For MoS2 (R3m), the question was at which number of layers its band gap would equal 1.817 eV, within 0.050 eV. It was answered with LDA calculations run in CP2K 2026.2. All crystal structures came from an earlier relaxation with PBE+D3(BJ). The calculations could be set up only at the following settings: 1, 2, 3 and 4 layers.

A first run was made at 2 layers, giving 1.176 eV.
Since the result was too low and a single run did not show the direction, 4 layers was tried next. The value there was 0.847 eV.
Since the value had moved away from the target, the next setting was 1 layer, in the other direction. It gave 1.810 eV.
This met the target within the tolerance. In all, three runs were made.